**NaF (rock salt): band gap against biaxial strain in the (111) plane**

Question: at which biaxial strain in the (111) plane does the band gap of NaF (rock salt) reach 5.78 eV, within 0.01 eV? We answer this with PBEsol calculations in Elk 10.4.9. The crystal structures were relaxed beforehand with PBE. Runs are only possible at -2, -1, 0, +1 and +2 %.

The first run, at +1 %, gives 5.87 eV. The value is above the target. To find the direction, a second run is made at +2 %. The result is 5.78 eV. That is close enough to 5.78 eV. We stop after two runs.